**Which of the films that contain selenium meets a target minimum direct gap**

Which of 11 films that contain selenium has a minimum direct gap of 1.844 eV, within 0.050 eV? The minimum direct gap is calculated with PBE in CP2K, one candidate at a time. Earlier calculations give the mean nearest-neighbour distance of each candidate:

| candidate | crystal structure | film | mean nearest-neighbour distance (Å) |
|---|---|---|---|
| SrAgSeF(100) | P4/nmm | 6.3 Å | 2.538 |
| SnPbSe2(11-20) | R-3m | 8.7 Å | 2.838 |
| SnPbSeS(11-20) | R3m | 6.4 Å | 2.675 |
| HgSe(10-10) | P3_221 | 12.4 Å | 2.513 |
| Ca3Se2S(11-20) | P-6m2 | 6.1 Å | 2.775 |
| YPbPSe(110) | P4/mmm | 5.9 Å | 2.805 |
| ZnSe(110) | zinc blende | 8.1 Å | 2.434 |
| Si5Se2O8(001) | – | 9 Å, Se at the surface | 1.693 |
| Hg3Te2Se(110) | – | 14 Å, Se at the surface | 2.776 |
| PbSe(001) | rock salt | 15.3 Å | 2.975 |
| Bi2SeO2(101) | I4/mmm | 3.7 Å | 2.330 |

Among films that contain selenium, earlier results link a larger mean nearest-neighbour distance to a smaller minimum direct gap in most cases. The search uses this. First calculated is PbSe(001): 0.785 eV. Too low, so the search moves to a smaller mean nearest-neighbour distance and takes HgSe(10-10) (2.513 Å), which yields 1.358 eV. A smaller mean nearest-neighbour distance should raise the result, so ZnSe(110) (2.434 Å) follows and gives 1.844 eV. This crystal fits the target, and no further candidates are needed.